### Which biaxial strain in the (010) plane gives NiPtSi2 (Pmn2_1) the mean nearest-neighbour distance we want

The task is to find the biaxial strain in the (010) plane at which NiPtSi2 (Pmn2_1) has a mean nearest-neighbour distance of 2.3485 Å, within 0.0010 Å. I use PBE calculations in VASP for it. Keep in mind that the setup allows -3.6, -2.4, -1.2 and 0 % and nothing else.

My first run is at -1.2 %. It gives 2.3564 Å. The value so far is too high. Since stretching a crystal usually moves its atoms apart, I move to -2.4 %, which gives 2.3479 Å. It falls within the tolerance, which ends the search after two runs. Interpolating between the runs, exactly 2.3485 Å would come at about -2.32 %.